**Finding the biaxial strain in the (100) plane at which Ca2SiO4 (I4/mmm) reaches a target mean nearest-neighbour distance**

Using VASP with BEEF-vdW, we search for the biaxial strain in the (100) plane that gives Ca2SiO4 (I4/mmm) a mean nearest-neighbour distance of 1.9487 Å, accepting any result within 0.0020 Å of this value. Runs are available at -1, 0, +1 and +2 % and at no other setting.

We begin at 0 %, where the calculation yields 1.9637 Å. As the current result is too high and stretching a crystal usually moves its atoms apart, the search continues on the side this indicates, with -1 %. That run gives 1.9484 Å. The target of 1.9487 Å is thus met within the tolerance, which concludes the search. An interpolation between the calculated points indicates that the value would equal 1.9487 Å at roughly -0.98 %.